### WMo (Ama2): density as a function of biaxial strain in the (010) plane

This entry seeks the biaxial strain in the (010) plane at which WMo (Ama2) has a density of 14.2 g/cm³. A deviation of 0.1 g/cm³ is accepted. The runs use PBEsol in GPAW. Only the settings 0, +1.2, +2.4 and +3.6 % are available for runs.

At +2.4 % the result is 14.4 g/cm³.

The value so far is too high. It is known that stretching a crystal usually lowers its density. The next setting is chosen on the side this points to. That setting is +3.6 %. It gives 14.2 g/cm³.

This is close enough to the target. No further runs are needed.